At which thickness of a film with (10-10) faces does NbSiC2 (P6_3mc) have a surface energy of 1.898 J/m²? Tolerance 0.008 J/m². Runs use LDA in GPAW 26.7.0. Settings are limited to 5.5, 8.2, 11 and 13.7 Å. Other values cannot be run.

Run 1, at 11 Å, gives 1.760 J/m².

Too low. Probe at 5.5 Å to find the direction. It gives 1.901 J/m².

This meets the target of 1.898 J/m². Done after two runs.